We want the strain along [11-20] under uniaxial stress at which LiTaO3 (R3c) has a volume per atom of 10.60 Å³. A deviation of up to 0.01 Å³ is acceptable. The calculations use PET-MAD-S 1.6 in UPET. Runs are available only at -2, -1, 0, +1 and +2 %.

At 0 %, the first run yields 10.47 Å³. So far the value is too low. We know that stretching a crystal usually gives it more volume. The search therefore moves to +1 %. The result is 10.54 Å³.

A straight line through the last two runs reaches the target at about +1.9 %. The nearest available setting is +2 %. It gives 10.60 Å³. This falls within the tolerance. No further runs are needed.